We want to find, among 8 crystals of space group I-4m2, one with a density of 6.00 g/cm³ give or take 0.04 g/cm³. Each candidate is calculated in turn using SevenNet 0.13.0 with SevenNet-0. For every candidate the mean atomic mass is known in advance, as shown here.

```
candidate   mean atomic mass (u)
InNiAu2                   141.86
NbAl2Ru                    61.98
ErNbO4                     54.03
BaCuRuAs2                  90.36
GeBiSbTe4                 130.54
TiTaO4                     48.80
LaTaSiGeO8                 45.71
ZrGeO4                     37.98
```

Among crystals of space group I-4m2, a higher mean atomic mass has mostly gone with a higher density in earlier results, and the search uses this to choose candidates.

We start with ZrGeO4, which gives 4.84 g/cm³. Too low, so we pick a candidate with a higher mean atomic mass. ErNbO4 has 54.03 u and gives 5.99 g/cm³. That matches 6.00 g/cm³ within the tolerance, so this crystal is the one, found after two runs.